Which biaxial strain in the (001) plane brings the density of Ge2SiN4 (Cc) to 4.98 g/cm³, within 0.01 g/cm³? Calculations with PET-OMAD-S, done in UPET, settle this. Only the settings -1.5, -0.75, 0, +0.75 and +1.5 % can be computed.

At -0.75 %, the first run gives 5.13 g/cm³. The value is too high. We know that stretching a crystal usually lowers its density. So we move to 0 %. The result is 5.08 g/cm³. The last two runs define a straight line. It meets the target near +1.50 %. The closest setting is +1.5 %, which gives 4.98 g/cm³. This is close enough. The search stops.